## Finding the biaxial strain in the (001) plane that gives Si3SnO8 (C2) the wanted density

The aim is to locate the biaxial strain in the (001) plane for which Si3SnO8 (C2) has a density of 2.694 g/cm³, accurate to 0.010 g/cm³, and VASP calculations at the PBEsol level serve this purpose. Calculations are available only at 0, +1.5, +3 and +4.5 %, so the answer has to be drawn from these settings.

The search begins at 0 %, where the result is 2.929 g/cm³. The result so far was too high, and since stretching a crystal usually lowers its density, the next run used +3 %, which gave 2.760 g/cm³. On a linear estimate the target lies at about +4.2 %, and at +4.5 %, the nearest setting available, one obtains 2.695 g/cm³. This lies within the tolerance, and the search ended there.

For reference, the table below lists every run discussed so far, arranged in the sequence in which it was performed.

| strain (%) | density (g/cm³) |
|---|---|
| 0 | 2.929 |
| 3 | 2.760 |
| 4.5 | 2.695 |